The question here is at which strain along [001] under uniaxial stress the volume per atom of NaMgVO4 (Cmcm) reaches 11.88 Å³, within 0.01 Å³. It is answered with PBEsol calculations in VASP. For this question the available runs cover -1, 0, +1 and +2 % only.

Starting at +1 %, the calculation gives 11.94 Å³.

So far the result is too high. It is known that stretching a crystal usually gives it more volume, so 0 % is the natural next step, and it gives 11.88 Å³.

This meets the target of 11.88 Å³ within the tolerance, and the search is complete.